The question was which biaxial strain in the (001) plane brings the Fermi velocity of CoNiPt2 (Pmmm) to 3.102 ×10⁵ m/s, give or take 0.008 ×10⁵ m/s. I answered it with PBEsol runs in Quantum ESPRESSO. The calculations can only be done at -4.5, -3, -1.5 and 0 %, so those are the values to pick from.

I began with a run at 0 %. It came out at 3.258 ×10⁵ m/s. The value from the first run was too high, and that run already used an extreme setting. So the search can only go one way. -3 % comes next and gives 3.194 ×10⁵ m/s. Right direction, not far enough. I moved on to -4.5 %, and got 3.104 ×10⁵ m/s. This lies within the tolerance of the target. The search took three runs.